**Finding the biaxial strain in the (010) plane that gives Si4Ge3Sn (Pmm2) a target volume per atom**

I look for the biaxial strain in the (010) plane at which the volume per atom of Si4Ge3Sn (Pmm2) comes to 23.89 Å³, within 0.08 Å³, using r2SCAN in GPAW. I can give results for 0, +1.5, +3 and +4.5 % only, since these are the settings at which runs are possible.

The first run, at 0 %, gives 22.79 Å³. The value so far is too low. Since stretching a crystal usually gives it more volume, I moved to +1.5 %, which gave 23.33 Å³. A straight line through the last two runs reaches the target at about +3.1 %. The nearest available setting is +3 %, which gives 23.90 Å³. This is within the tolerance, so I stopped after three runs.